Task: find the biaxial strain in the (001) plane at which SnSiO4 (Cmmm) has a minimum direct gap of 4.288 eV, give or take 0.040 eV. Each run uses G0W0@PBEsol in VASP. The calculations used structures already relaxed with a different method, PBEsol. Bear in mind that the runs are limited to -3, -2, -1 and 0 %.

To begin, we take 0 %. This yields 4.167 eV.

The first setting was the outermost one available. Its value was too low. So the remaining choices all lie on one side. We try −2 % next and obtain 4.569 eV.

From the last two runs, a linear estimate gives roughly −0.6 %. The closest setting we can use is −1 %. There the value is 4.367 eV.

We stop here with no setting found. Between the neighbours −1 % and 0 %, the results straddle 4.288 eV. Neither is within the tolerance. −1 % is nearest, giving 4.367 eV. A straight line through both results hits the target at around −0.6 %.